The biaxial strain in the (001) plane at which MgAgSb (half-Heusler) reaches a target mean nearest-neighbour distance

The aim is to find the biaxial strain in the (001) plane that gives MgAgSb (half-Heusler) a mean nearest-neighbour distance of 2.819 Å, to within 0.001 Å. We run calculations with PBEsol in SIESTA to find it. The runs are limited to -1.2, 0, +1.2 and +2.4 %.

We start at 0 %. The result is 2.825 Å.

The value so far is too high. We know that stretching a crystal usually moves its atoms apart. So the next run used -1.2 %. It gave 2.819 Å.

This result is within the tolerance. The search took two runs in total.